Among 12 crystals of space group R-3, the aim was to find one with a mean nearest-neighbour distance of 2.8864 Å, within 0.0300 Å. Each candidate was calculated separately with PBEsol in the unnamed plane-wave code.

The table below gives the mean atomic mass of every candidate, which was known before the search.

| candidate | mean atomic mass (u) |
|---|---|
| MgGeO3 | 29 |
| Cr2Te3 | 97 |
| TaNb6N7 | 60 |
| Li2NbVO6 | 25 |
| La2ScInO6 | 53 |
| Y3Ag4 | 100 |
| TiNiO3 | 31 |
| MnCoC2O6 | 23 |
| YCu3Te3 | 95 |
| TiFeO3 | 30 |
| CoPtF6 | 46 |
| Sr3TeO6 | 49 |

The choice was guided by earlier results for crystals of space group R-3, in which a higher mean atomic mass was mostly found together with a larger mean nearest-neighbour distance. The first candidate was Li2NbVO6, with a calculated mean nearest-neighbour distance of 1.9044 Å. Because the result was too low, the search turned to a higher mean atomic mass. YCu3Te3, with a mean atomic mass of 95 u, gave 2.6241 Å. This was too low, so a crystal with a higher mean atomic mass was chosen next: Y3Ag4, whose mean atomic mass was 100 u. It gave 2.8967 Å. Since this was close enough to 2.8864 Å, this crystal was the one looked for and the search ended after three runs.